## NaAg2 (cubic Laves): reaching a target mean nearest-neighbour distance by varying the biaxial strain in the (001) plane

The mean nearest-neighbour distance of NaAg2 (cubic Laves) depends on the biaxial strain in the (001) plane. Which biaxial strain in the (001) plane gives 2.9320 Å, within 0.0005 Å? PBEsol calculations in the unnamed plane-wave code are used to find out. Runs are available only at 0, +0.5, +1 and +1.5 %.

Starting at 0 % gives 2.9356 Å. The first run sat at an extreme setting and came out too high. That leaves settings on one side only. +1 % is next. It gives 2.9284 Å. A linear estimate from the last two runs puts the target at about +0.50 %. The next run is at +0.5 %, the nearest setting. Result: 2.9320 Å. That is close enough to 2.9320 Å. Search done after three runs.

The runs above are collected in the following table, oldest first.

```
strain (%)  mean nearest-neighbour distance (Å)
0                                        2.9356
1                                        2.9284
0.5                                      2.9320
```